We are looking for a crystal with a maximum zone-centre phonon frequency without LO shift of 452.87 cm⁻¹, within 20.00 cm⁻¹, among 14 crystals that contain titanium. The maximum zone-centre phonon frequency without LO shift of each candidate is calculated with PET-OMAD-S in UPET, one by one. The table below collects the mean nearest-neighbour distance of each candidate, taken from earlier calculations.

```
candidate	structure	mean nearest-neighbour distance (Å)
BaSr2TiCrO8	R3m	1.89
Ti2ZnCuSi4	P-4m2	2.52
Ti2PtMoSi4	Pm	2.45
ZrTiO4	I4_1/amd	1.85
TiNbMo2	F-43m	2.74
ZrTi2NbSi8	Amm2	2.51
K4TiSe4	P-43m	2.78
ZrTi4Nb3N8	R3m	2.14
Hf2TiNb3N6	P3m1	2.18
HfTi3CN3	R3m	2.14
TiTaSi	P3m1	2.70
TiTaAl2Ru4	R-3m	2.61
TiVMoC2	R3m	2.08
TiAlN2	P4/mmm	2.06
```

Among crystals that contain titanium, a larger mean nearest-neighbour distance has mostly gone together with a lower maximum zone-centre phonon frequency without LO shift in earlier results. That helps decide which candidate to try.

First up is HfTi3CN3, and its maximum zone-centre phonon frequency without LO shift is 670.63 cm⁻¹. The value lies above the target. A crystal with a larger mean nearest-neighbour distance should help, so Ti2PtMoSi4 (2.45 Å) is next, giving 476.53 cm⁻¹. Drawing a straight line through the last two points suggests a mean nearest-neighbour distance of roughly 2.49 Å. The nearest remaining candidate is ZrTi2NbSi8 (2.51 Å), which gives 449.75 cm⁻¹. This is the crystal we were looking for.